## Matching a set value of ionisation energy in a screen of films that contain arsenic

The question addressed was which of 12 films that contain arsenic attains an ionisation energy of 5.309 eV, within 0.040 eV. The ionisation energy was calculated successively for single candidates, using LDA with GPAW. The crystal structures had been relaxed beforehand with PBEsol. For each candidate, the band gap was determined in earlier calculations. These values are listed in the following table.

| candidate | crystal structure | film | band gap (eV) |
|---|---|---|---|
| Al2InAs2P(100) | I-4m2 | 10.1 Å | 0.60 |
| Mg2AsCl(11-20) | R3m | 10.9 Å | 0.65 |
| In2SbAs(010) | Cm | 20.1 Å | 0.27 |
| Al5As2P3(100) | Imm2 | 7.9 Å | 1.27 |
| AlGaInAs3(10-10) | – | 7 Å, As at the surface | 0.89 |
| Al3B5As2N10(11-20) | – | 7 Å, As at the surface | 1.93 |
| Ga2SbAs(11-20) | – | 8 Å, As at the surface | 0.72 |
| Al4As3P(10-10) | – | 14 Å, P at the surface | 1.51 |
| Ga4InAs2P3(010) | Cm | 7.9 Å | 1.03 |
| As2Te2S(010) | Cm | 3.9 Å | 1.19 |
| CaLiGaAs2(11-20) | P3m1 | 8.3 Å | 0.55 |
| Ga2AsN(11-20) | P3m1 | 7.1 Å | 0.61 |

The selection is guided by earlier results for films that contain arsenic, in which a larger band gap mostly went with a higher ionisation energy. The search was started with Al5As2P3(100). Its ionisation energy was found to be 5.666 eV. The value exceeds the target. Accordingly, AlGaInAs3(10-10), whose band gap is smaller at 0.89 eV, was calculated next and yielded 5.037 eV. Drawing a straight line through the previous two results pointed to a band gap of about 1.05 eV. Among those left, Ga4InAs2P3(010) (1.03 eV) was closest. Its result was 5.336 eV. This crystal meets the tolerance and is recorded as the result of the search, which required three runs.